We wish to determine the pressure that brings the density of SnO2 (rutile) to 6.69 g/cm³, to within 0.03 g/cm³. The calculations are made in the unnamed code with PBE. The calculations can be carried out only at the following settings: -2, -1, 0, 1.8, 4.2, 9, 18, 30, 45 and 60 GPa.

We begin at 0 GPa and obtain 6.63 g/cm³. Our result is too low, and we use what is known to decide the next step. As pressure raises the density, the appropriate setting is 18 GPa. With it we obtain 7.22 g/cm³. Assuming a straight line through the two most recent points, we expect the target at about 1.8 GPa. The run at 1.8 GPa, the nearest available setting, gives 6.70 g/cm³. The value agrees with the target of 6.69 g/cm³ within the tolerance, which concludes the search after three runs.